# Biaxial strain in the (001) plane and the density of NbWMo2 (P2/m)

This section asks one question. What biaxial strain in the (001) plane gives NbWMo2 (P2/m) a density of 12.06 g/cm³, within 0.02 g/cm³? Runs with PET-OMat-S in UPET 0.3.1 settle it. The available settings are -2, -1, 0, +1 and +2 %. No others can be used.

At 0 %, the first run yields 11.84 g/cm³. A value that is too low calls for a change of setting. Since stretching a crystal usually lowers its density, the change went toward -2 %. This gave 12.05 g/cm³. This is close enough to the target of 12.06 g/cm³. The search stops here.